Sought: the shear strain between [110] and [001] at which the Fermi velocity of CoSi2 (fluorite) reaches 7.52 ×10⁵ m/s, within 0.02 ×10⁵ m/s. This is answered by calculations with LDA in VASP. Runs can be performed at the following settings only: 0, +2.25, +4.5 and +6.75 %.

First, 0 % is tried, giving 7.65 ×10⁵ m/s. An extreme setting was used first and produced a result above the target. Only one side of the range is left to search. +4.5 % gave 7.37 ×10⁵ m/s. A linear estimate from the last two runs puts the target near +2.1 %. The closest setting available is +2.25 %, which gives 7.51 ×10⁵ m/s. The target is reached within the tolerance, and the search is stopped.